The aim of this search is the biaxial strain in the (001) plane that brings the in-plane stress of In5AsP4 (I-4m2) to -1.3 GPa within 0.1 GPa. All runs use PBE in VASP 6.6.1. My runs are restricted to -1.5, -0.75, +0.75 and +1.5 %.

At +1.5 % I get 1.2 GPa.

The value so far was too high. Since more stretching needs more tensile stress, I moved to -0.75 %, on the side this points to, and obtained -0.6 GPa.

Drawing a straight line through the last two results, I estimate the target at roughly -1.63 %. I ran the closest available setting, -1.5 %, and got -1.3 GPa.

That is close enough to the target of -1.3 GPa, and the search ends here.